Setting the effective hole mass of LiPN2 (I-42d) by biaxial strain in the (001) plane

At what biaxial strain in the (001) plane does the effective hole mass of LiPN2 (I-42d) reach 1.34 mₑ, within 0.01 mₑ? Calculations with PBE in Quantum ESPRESSO answer this. The available settings are -1.5, -1, -0.5 and 0 %. No others can be computed.

The first setting tried is 0 %. It yields 1.27 mₑ. The result is too low, and the first run sat at the edge of the range. So only one direction is left. Running -0.5 % gives 1.30 mₑ.

A straight line through the last two results points to -1.17 %. The nearest setting we can use is -1 %. It gives 1.34 mₑ. This is within the tolerance. The search ends.